## Finding the biaxial strain in the (11-20) plane that gives Mg (hcp) a chosen mean nearest-neighbour distance

This example asks at which biaxial strain in the (11-20) plane the mean nearest-neighbour distance of Mg (hcp) equals 3.09 Å, to within 0.01 Å. We answer it by calculations in VASP 6.6.1 with PBEsol. Calculations are available only at the following settings: -3.6, -2.4, -1.2 and 0 %.

The first run, at -2.4 %, gives 3.11 Å.

The value so far is too high. Since stretching a crystal usually moves its atoms apart, the next setting should lie on the side this indicates, so we try -3.6 %. It gives 3.09 Å. That is close enough to 3.09 Å, and the search stops after two runs.